# Looking through crystals of space group R-3c that contain oxygen for a given band gap

Which of 14 crystals of space group R-3c that contain oxygen has a band gap of 7.97 eV, within 0.30 eV? To find out, the band gap is calculated with HSE06 in the unnamed plane-wave code for one candidate at a time. The crystal structures used here had been relaxed beforehand with r2SCAN.

The mean atomic mass of each candidate is already known and is listed in the table below.

| candidate | mean atomic mass (u) |
|---|---|
| Zr3O | 72.4 |
| CaNbO3 | 36.2 |
| Al2O3 | 20.4 |
| YAlO3 | 32.8 |
| ScInO3 | 41.6 |
| SrNbO3 | 45.7 |
| LaInO3 | 60.3 |
| LaAlO3 | 42.8 |
| LaMnO3 | 48.4 |
| LuInO3 | 67.6 |
| Y2O3 | 45.2 |
| Zr3O2 | 61.1 |
| ScAlO3 | 24.0 |
| LaGaO3 | 51.3 |

The search is guided by a trend seen in earlier results for crystals of space group R-3c that contain oxygen, namely that those with a higher mean atomic mass mostly have a smaller band gap.

For Zr3O, the first candidate, the calculation yields 0.00 eV.

This is too low, so the next candidate should have a lower mean atomic mass. We take YAlO3, with a mean atomic mass of 32.8 u, and obtain 6.75 eV.

Drawing a straight line through the last two results, we expect the target near a mean atomic mass of 25.6 u. The closest remaining candidate is ScAlO3 (24.0 u), which yields 5.78 eV.

For ScAlO3 the value has moved the wrong way, although the mean atomic mass suggested otherwise. This is a reminder that the mean atomic mass is only a rough guide, and the search continues. We are below the target, so a crystal with a lower mean atomic mass comes next. For Al2O3, with 20.4 u, the value is 8.10 eV.

The result agrees with the target within the tolerance, so the search ends with this crystal.